Finding a crystal with a given net spin moment per atom among crystals that contain terbium

Using PBEsol in FLEUR, we look through 9 crystals that contain terbium one by one for a net spin moment per atom of 1.02 μB, within 0.05 μB. The table below lists the density of states near the Fermi level for each candidate, taken from earlier calculations.

| candidate | structure | DOS within 0.2 eV of the Fermi level (states/eV per atom) |
|---|---|---|
| TbTe | rock salt | 5.656 |
| TbSe | rock salt | 4.911 |
| TbSnAs | P-6m2 | 4.997 |
| LiTbPb | half-Heusler | 3.771 |
| TbYNi4 | F-43m | 1.699 |
| TbInAs | P-6m2 | 5.220 |
| TbGaAg2 | Heusler | 1.994 |
| TbS | rock salt | 4.273 |
| TbBi | rock salt | 8.156 |

Earlier results for crystals that contain terbium show that those with a higher density of states near the Fermi level mostly have a larger net spin moment per atom, which guides the choice. A first calculation, for TbBi, yields a net spin moment per atom of 2.97 μB. Too high, then, so we look for a lower density of states near the Fermi level and pick TbGaAg2 (1.994 states/eV per atom). The result is 1.49 μB. The result is too high. Choosing a lower density of states near the Fermi level, we take TbYNi4, whose density of states near the Fermi level is 1.699 states/eV per atom, and get 1.00 μB. The result meets the target of 1.02 μB, so this is the crystal we wanted.